Among 10 crystals that contain ruthenium, we search for one with a net spin moment per atom of 0.317 μB within 0.040 μB, calculating each candidate separately with PBEsol in VASP. The table below lists the density of states near the Fermi level of every candidate, taken from earlier calculations.

| candidate | DOS within 0.2 eV of the Fermi level (states/eV per atom) |
|---|---|
| GaRu3 (Fm-3m) | 0.9 |
| CoRu2Sn (Heusler) | 1.6 |
| SrRu2PbO6 (Fm-3m) | 0.5 |
| YRu3Pb2 (P6/mmm) | 1.1 |
| SrHfRu2O6 (Fm-3m) | 0.7 |
| Ca2TaRuO6 (P4/mmm) | 0.3 |
| TaRuSn2O6 (Fm-3m) | 0.4 |
| AlRuBi2O6 (P4/mmm) | 0.4 |
| MnCoRuSi (F-43m) | 0.5 |
| GdRu3 (Cu3Au type) | 1.3 |

Among crystals that contain ruthenium, a higher density of states near the Fermi level has mostly come with a larger net spin moment per atom in earlier results. The search used this to decide which candidate to try. The first calculation, for CoRu2Sn, gives 0.672 μB. Too high, so a crystal with a lower density of states near the Fermi level is tried: GdRu3, at 1.3 states/eV per atom, which gives 1.507 μB. The result for GdRu3 moved away from the target, against the rule of thumb, so the density of states near the Fermi level is not all that counts. The search continues. Since the value is too high, the next candidate is TaRuSn2O6, with a lower density of states near the Fermi level of 0.4 states/eV per atom. Its result is 0.086 μB. Because this is too low, we move to a higher density of states near the Fermi level and calculate SrRu2PbO6, whose density of states near the Fermi level is 0.5 states/eV per atom. This gives 0.338 μB. The result matches the target of 0.317 μB within the tolerance, so this crystal is the one sought.